### Selection by minimum direct gap within a set of crystals of three elements

Using WC in ABINIT 10.8.3, we calculated the minimum direct gap for one candidate at a time in order to find which of 12 crystals of three elements reaches 3.0 eV within 0.2 eV.

Values of mean nearest-neighbour distance for each candidate, taken from earlier calculations, are listed below.

```
candidate,structure,mean nearest-neighbour distance (Å)
KTaO3,cubic perovskite,2.160
TaFeSb,half-Heusler,2.552
LiScS2,R-3m,2.574
SiGeO4,Cmmm,1.807
CsMgF3,cubic perovskite,2.268
CsPbI3,cubic perovskite,3.400
CsPbBr3,cubic perovskite,3.195
KGeI3,cubic perovskite,3.167
VFeSb,half-Heusler,2.481
Cs2PdBr6,Fm-3m,2.761
TiGeO4,F-43m,1.748
Sc2InN3,I4/mmm,2.217
```

The selection relied on a trend seen in earlier results for crystals of three elements, in which a larger mean nearest-neighbour distance usually accompanies a smaller minimum direct gap.

For the first candidate, CsPbI3, the calculation gave 1.2 eV. The result lies below the target. The next candidate, Cs2PdBr6, has a smaller mean nearest-neighbour distance (2.761 Å) and gave 0.7 eV. Contrary to the rule of thumb, the value for Cs2PdBr6 lies further from the target, so the mean nearest-neighbour distance is not all that matters. The search was continued. Since the value was too low, Sc2InN3 was calculated next, its mean nearest-neighbour distance of 2.217 Å being smaller. The result was 0.5 eV. Sc2InN3 did not follow the expected trend and moved the result away from the target. Since the mean nearest-neighbour distance evidently does not account for everything, further candidates were calculated. With the result below the target, the search moved to TiGeO4, whose mean nearest-neighbour distance is smaller at 1.748 Å, and obtained 4.5 eV. A linear estimate based on the two latest results puts the target near a mean nearest-neighbour distance of 1.924 Å. The nearest remaining candidate is SiGeO4, with 1.807 Å, which yielded 3.1 eV. As the value lies within the tolerance, this is the crystal sought, found after five runs.